The target here is a lattice parameter a of 13.9393 Å for ZrHfN2O (Cm), accepted within 0.0030 Å. Runs at different values of the share of O replaced by S are calculated with MACE-MPA-0+D3(BJ) in MACE until one meets it. No run can be made at settings other than 0, 33.3, 66.7 and 100 %.

The starting point is 100 %, and the result there is 14.1298 Å.

Because the first run was made at an extreme setting and came out too high, every remaining choice lies on one side of it. The workflow therefore moves to 66.7 %, and this run returns 13.9411 Å.

That is close enough to the target of 13.9393 Å, and the search stops after two runs.